**Screening crystals of four elements for a chosen value of mean nearest-neighbour distance**

Among 11 crystals of four elements, we look for one whose mean nearest-neighbour distance is 2.202 Å, allowing 0.030 Å. Each candidate's mean nearest-neighbour distance is calculated in turn using PET-MAD-S 1.6 in UPET. The mean atomic mass is already known for every candidate and is listed below:

| candidate | structure | mean atomic mass (u) |
|---|---|---|
| Ga4SbAsP2 | Cm | 67 |
| Cs2AgSbBr6 | P4/mmm | 97 |
| TaNbS2F4 | P4/mmm | 52 |
| AlSbAsN | R3m | 59 |
| HfTa2SnS4 | P-6m2 | 98 |
| AlGa3As2P2 | Cm | 56 |
| AgCNO | R3m | 37 |
| Al2Ga2SbAs3 | R3m | 67 |
| TaWMoP3 | P3m1 | 92 |
| GaCo2CuO4 | C2/m | 39 |
| AuPdSnBi | P3m1 | 158 |

Among crystals of four elements, a higher mean atomic mass has mostly gone together with a larger mean nearest-neighbour distance in earlier results. This trend, which we apply only within crystals of four elements, guides our choice.

The search starts with HfTa2SnS4, for which the result is 2.519 Å. Since the result is above the target, we turn to a crystal with a lower mean atomic mass, namely Ga4SbAsP2 (67 u). It gives 2.409 Å. That is too high, so the next candidate should have a lower mean atomic mass: TaNbS2F4, with 52 u, which gives 2.106 Å. On a straight line through the last two points, the target corresponds to a mean atomic mass of about 57 u. We therefore take AlGa3As2P2, whose mean atomic mass of 56 u is the closest left, and obtain 2.389 Å. After four runs, the search stops without finding the crystal it was meant to find. The rule behind the search and the values obtained so far place the wanted mean atomic mass between 52 u and 56 u, but no remaining candidate has a mean atomic mass in that range. Of the crystals computed, TaNbS2F4 came closest, with 2.106 Å.